The task: find the pressure at which the density of LiF (rock salt) comes to 3.107 g/cm³, within 0.030 g/cm³. The runs use PBE in Quantum ESPRESSO 7.5. The choice of settings is fixed. Calculations can be done at 0, 5, 10, 15 and 20 GPa, and at no other values.

We start at 10 GPa. The result is 2.881 g/cm³. Here the result is too low. It is known that pressure raises the density. Following this, we try 15 GPa. It yields 3.007 g/cm³.

By a straight line through the last two points, the target lies at about 19.0 GPa. The run at 20 GPa, the nearest setting, gives 3.122 g/cm³. It meets the tolerance. In total the search took three runs.